**Selecting among crystals that contain yttrium by longitudinal speed of sound**

Among 8 crystals that contain yttrium, one is sought whose longitudinal speed of sound is 6.277 km/s, within 0.200 km/s. Each candidate is calculated in turn, using PBEsol in VASP.

The following table collects known values. It lists the volume per atom of each candidate, as found in earlier calculations.

| candidate | structure | volume per atom (Å³) |
|---|---|---|
| YCuAs2 | P4/nmm | 18.12 |
| YCd | CsCl type | 25.13 |
| Y2C | R-3m | 22.28 |
| Y3TiN4 | Pm-3m | 13.05 |
| YAgSe2 | P3m1 | 25.25 |
| Y2Si2O7 | C2/m | 12.96 |
| CsYSe2 | R-3m | 31.30 |
| YSc4N5 | I4/m | 11.84 |

Earlier results for crystals that contain yttrium show that those with a larger volume per atom mostly have a lower longitudinal speed of sound. This guides the choice.

CsYSe2 is the first candidate. Its longitudinal speed of sound is 3.719 km/s. This lies below the target. A crystal with a smaller volume per atom is tried next: Y2C, at 22.28 Å³. The result is 4.581 km/s. This is too low. So the next candidate should have a smaller volume per atom. It is YCuAs2, with a volume per atom of 18.12 Å³. It gives 5.055 km/s. The result is too low. The next candidate is Y3TiN4, with a smaller volume per atom of 13.05 Å³. It gives 8.030 km/s. No crystal met the target. The search rule and the computed values together suggest a volume per atom of 13.05 Å³ to 18.12 Å³. Every untried candidate lies outside this range. In total, four runs were made. The closest result was 5.055 km/s, obtained for YCuAs2.